# Target formation energy for HfWN2 (P-6): search over share of Hf replaced by Zr

The aim is to find the share of Hf replaced by Zr at which HfWN2 (P-6) has a formation energy of -0.929 eV/atom, to within 0.001 eV/atom. Calculations use BEEF-vdW in VASP. We can run the calculation at 0, 33.3, 66.7 and 100 %, but not at any other setting.

At 100 %, the first result is -0.921 eV/atom. Run one was made at the edge of the available settings. Its value was too high, which leaves settings on one side only. Setting 33.3 % comes next and gives -0.929 eV/atom. This is within the tolerance, so the search stops here.